Using SevenNet at the SevenNet-l3i5+D3(BJ) level, we searched for the strain along [0001] under uniaxial stress giving LaBiO3 (R3c) a volume per atom of 16.799 Å³, within 0.010 Å³. We can carry out calculations at -1, 0, +1 and +2 %, and at no other settings.

A first calculation at 0 % yields 16.901 Å³. So far the result is too high, and stretching a crystal usually gives it more volume. That points to -1 %, which gives 16.805 Å³. Close enough to 16.799 Å³, so the search is complete.